Which of 10 crystals that contain vanadium has a net spin moment per atom of 0.101 μB, within 0.010 μB? We calculate the net spin moment per atom with LDA in SIESTA, one candidate at a time. The structures used here come from an earlier relaxation with r2SCAN. Here is the density of states near the Fermi level for each candidate, taken from earlier calculations.

```
candidate          DOS within 0.2 eV of the Fermi level (states/eV per atom)
V2O3 (R-3c)                                                            0.669
Sr2VO4 (I4/mmm)                                                        0.328
Ca2TiVO6 (P4/mmm)                                                      0.262
HfVO4 (P4/mmm)                                                         0.425
Sr2TiVO6 (P4/mmm)                                                      0.262
VO2 (rutile)                                                           0.569
BaSrZrVO6 (F-43m)                                                      0.338
TiVO4 (I-4m2)                                                          0.531
V4CrN5 (I4/m)                                                          0.776
Ba2TiVO6 (P4/mmm)                                                      0.264
```

Earlier results for crystals that contain vanadium show that a higher density of states near the Fermi level mostly goes with a larger net spin moment per atom. This guides the choice.

The first candidate is TiVO4. Its net spin moment per atom comes out at 0.153 μB. Too high. We move to a lower density of states near the Fermi level and pick BaSrZrVO6, whose density of states near the Fermi level is 0.338 states/eV per atom. This gives 0.097 μB. This crystal meets the target of 0.101 μB. The search ends after two runs.